Candidates from a set of 13 point defects in crystals that contain carbon are calculated one at a time with r2SCAN in GPAW, until one shows a maximum gap near the Fermi level of 1.97 eV within 0.07 eV.

For each candidate, the distance to the site's neighbours is known from earlier calculations and appears in the table below.

```json
[
  {"candidate": "GeC", "crystal structure": "zinc blende", "defect": "6.25% P", "mean distance to neighbours (Å)": 2.2705},
  {"candidate": "K2PtC2", "crystal structure": "P-3m1", "defect": "25% B", "mean distance to neighbours (Å)": 1.4105},
  {"candidate": "CaC2", "crystal structure": "C2/c", "defect": "25% N", "mean distance to neighbours (Å)": 1.2134},
  {"candidate": "Si2PbC3", "crystal structure": "P6_3mc", "defect": "N-doped, cell of 36 atoms", "mean distance to neighbours (Å)": 1.7239},
  {"candidate": "ScAl3C3", "crystal structure": "P6_3/mmc", "defect": "Sn-doped, cell of 42 atoms", "mean distance to neighbours (Å)": 2.1734},
  {"candidate": "SiC", "crystal structure": "zinc blende", "defect": "B-doped, cell of 32 atoms", "mean distance to neighbours (Å)": 1.7546},
  {"candidate": "HfSiC2", "crystal structure": "R3m", "defect": "Al-doped, cell of 28 atoms", "mean distance to neighbours (Å)": 2.1108},
  {"candidate": "Na2PdC2", "crystal structure": "P-3m1", "defect": "P-doped, cell of 30 atoms", "mean distance to neighbours (Å)": 1.5947},
  {"candidate": "Ti2Si3C5", "crystal structure": "P3m1", "defect": "V-doped, cell of 30 atoms", "mean distance to neighbours (Å)": 1.9192},
  {"candidate": "MgAl2C2", "crystal structure": "P-3m1", "defect": "25% P", "mean distance to neighbours (Å)": 2.3990},
  {"candidate": "Si2GeC", "crystal structure": "I-42d", "defect": "P-doped, cell of 32 atoms", "mean distance to neighbours (Å)": 2.3311},
  {"candidate": "CaCd2C3N6", "crystal structure": "C2/m", "defect": "16.7% O", "mean distance to neighbours (Å)": 1.2113},
  {"candidate": "C", "crystal structure": "diamond", "defect": "P-doped, cell of 32 atoms", "mean distance to neighbours (Å)": 1.7158}
]
```

For point defects in crystals that contain carbon, earlier results link a larger distance to the site's neighbours to a smaller maximum gap near the Fermi level in most cases, which directs the search.

A first calculation for N-doped Si2PbC3 gives 0.23 eV. Since the result is too low, the next candidate has a smaller distance to the site's neighbours. For CaCd2C3N6 with 16.7% O (1.2113 Å), we obtain 2.22 eV. The straight line through the last two results meets the target at a distance to the site's neighbours of about 1.2757 Å, so CaC2 with 25% N, with 1.2134 Å, comes next. It gives 1.98 eV. The result identifies this crystal as the one sought.